Question: which of 15 crystals of space group R-3 reaches a mean nearest-neighbour distance of 2.6207 Å, within 0.0500 Å? I answer it one calculation at a time, with PET-OMat-S in UPET.

The mean atomic mass of each candidate is already known:

```
candidate      mean atomic mass (u)
MnNiO3                         32.3
La2TiRuO6                      52.3
CaLi3MnAs3                     42.6
AlNiO3                         26.7
MnCrC2O6                       22.7
LiNbO3                         29.6
La4Zr2HfO12                    58.3
Y3Ag4                          99.7
LiAsF6                         24.5
Sr3Au2                        131.4
La2AlNiO6                      45.9
HfFeO3                         56.5
La2ScAlO6                      44.6
LiTaO3                         47.2
Sr6Li2SbAsO12                  42.2
```

I rely on a trend seen in earlier results for crystals of space group R-3: a higher mean atomic mass usually means a larger mean nearest-neighbour distance.

First candidate: Sr6Li2SbAsO12. Result: 2.1161 Å. Too low a result was obtained, and the next candidate, La4Zr2HfO12, was picked for its higher mean atomic mass of 58.3 u. Its result is 2.1492 Å. Below target. The next choice is Y3Ag4, with a higher mean atomic mass of 99.7 u, giving 2.9502 Å. I found no match. From the results so far and the rule behind the search, the crystal I want should have a mean atomic mass between 58.3 u and 99.7 u, but none of the untried candidates falls in that range. The closest was Y3Ag4, at 2.9502 Å.